## Screening of crystals that contain mercury for a target band gap

Among 13 crystals that contain mercury, a crystal with a band gap of 3.13 eV, within 0.09 eV, is sought. Candidates are calculated one after the other with HSE06@PBE in GPAW 26.7.0. Before the values were calculated, the structures were relaxed with PBE.

The mean atomic mass of each candidate is already known and is listed below.

```
candidate	structure	mean atomic mass (u)
Zn7HgSeS7	Pm	60.1
BeCdHgTe3	P3m1	117.5
Zn2Cd2HgS5	Cm	71.6
Zn2Cd5HgSe8	P3m1	95.3
Li2HgSi2O6	R-3	33.3
Hg4GeS6	Cc	97.0
CdHgTeS	P2	118.2
CdHgS2	R3m	94.3
Hg4PbS5	Imm2	117.0
Be2HgS3	P6_3mc	52.5
Ba3Mg2HgB3O9F3	R3	42.6
Be3HgO4	I-42m	36.5
HgPbS2	R3m	118.0
```

The selection is guided by a trend seen in earlier results for crystals that contain mercury: where the mean atomic mass is higher, the band gap is mostly smaller.

A first calculation was made for Zn2Cd5HgSe8, giving 0.92 eV. The value is too low. The search moves to a lower mean atomic mass. For Li2HgSi2O6, with 33.3 u, the result is 3.13 eV. With 3.13 eV, Li2HgSi2O6 meets the target. In total, two runs were made.